For ScNbS4 (P2/m), the biaxial strain in the (100) plane is sought at which the density equals 3.538 g/cm³ within 0.006 g/cm³. All runs use rev-vdW-DF2 in CP2K 2026.2. Of all possible settings, only 0, +0.75, +1.5 and +2.25 % are covered by calculations.

At 0 %, the starting point, the result is 3.580 g/cm³.

It is known that stretching a crystal usually lowers its density. With the current value too high, the next run uses +1.5 % and yields 3.503 g/cm³.

On a straight line through the previous two results the target falls at about +0.82 %. Running at +0.75 %, the nearest setting, gives 3.542 g/cm³.

The search is complete after three runs, since the result lies within the tolerance.